The task is to find which of 14 crystals that contain arsenic has a band gap of 0.95 eV, to within 0.08 eV. We work through the candidates one by one. The calculations use HSE06 in VASP 6.6.1.

Earlier calculations give the volume per atom for each candidate. They are listed in the table below.

| candidate | structure | volume per atom (Å³) |
|---|---|---|
| Al2InAs3 | Imm2 | 24.6 |
| InAs | rock salt | 23.1 |
| Ga2BAs3 | P3m1 | 19.7 |
| Ga3SbAs2 | Imm2 | 24.7 |
| Ga3BAs4 | Amm2 | 20.4 |
| Al7InAs8 | F-43m | 23.5 |
| AlAs | wurtzite | 22.9 |
| GaAl3As4 | Amm2 | 22.9 |
| GaAl3As4 | Pmm2 | 22.9 |
| GaAs | P4/mmm | 19.6 |
| Ga2AsP | P4/mmm | 17.9 |
| GaAs | rock salt | 18.9 |
| GaAlAs2 | P-4m2 | 22.8 |
| GaAlAs2 | P4/mmm | 18.6 |

Earlier results for crystals that contain arsenic show a trend. Those with a larger volume per atom mostly have a larger band gap. I used this to choose the next candidate.

First we calculate GaAs (P4/mmm). It gives 0.00 eV. The result is below the target. The next candidate should have a larger volume per atom. We choose GaAlAs2 (P-4m2), at 22.8 Å³. It gives 1.87 eV. From the last two results, a straight line suggests a volume per atom near 21.2 Å³. We take Ga3BAs4, whose volume per atom is 20.4 Å³. The result is 0.92 eV. It meets the target within the tolerance. The search needed three runs to find this crystal.